Search over share of Se replaced by S for Ga4Te3Se3 (Cm). Goal: volume per atom 23.90 Å³ ± 0.08 Å³. Each run uses PBE+D3(BJ) in GPAW. Runs are available only at 0, 33.3, 66.7 and 100 %.

The first run, at 100 %, gives 22.78 Å³.
The first run used the setting at one end of the range, and its value came out too low. That leaves only the settings on one side, so 33.3 % is tried next. It gives 23.90 Å³.
This is within tolerance. The search ends.